This page records a search among 12 crystals that contain strontium for a formation energy of -0.8614 eV/atom (tolerance 0.0900 eV/atom). Each candidate was calculated individually with MACE-MPA-0 as implemented in MACE 0.3.16.

The table below gives, for each candidate, the volume per atom obtained in earlier calculations.

| candidate | volume per atom (Å³) |
|---|---|
| SrHf2PbO6 (P4_2/mcm) | 14.1 |
| Sr2HfTiO6 (Pmm2) | 13.4 |
| Sr2YSbO6 (I4/m) | 14.5 |
| Sr2ScSbO6 (I4/m) | 13.4 |
| SrLi2Nb2Se7 (I4/mmm) | 23.1 |
| Sr4BiSb (Cmcm) | 38.7 |
| Cs5Sr2As3 (I4/mmm) | 42.3 |
| SrTi2SnO6 (I-42m) | 12.3 |
| BaSrHf2S6 (P-6m2) | 25.6 |
| Sr2Ir2O5 (P4/mmm) | 13.9 |
| SrSnO3 (Cmcm) | 13.8 |
| Ba3SrZr2Sn2O12 (I4mm) | 14.9 |

The selection is guided by earlier results for crystals that contain strontium: in these, a larger volume per atom mostly goes with a higher formation energy. The search begins with BaSrHf2S6, which gives -1.7269 eV/atom. As the result falls short of the target, the search moves to a larger volume per atom. The next candidate, Sr4BiSb (38.7 Å³), yields -0.7926 eV/atom. This crystal meets the target within the tolerance and is the one sought.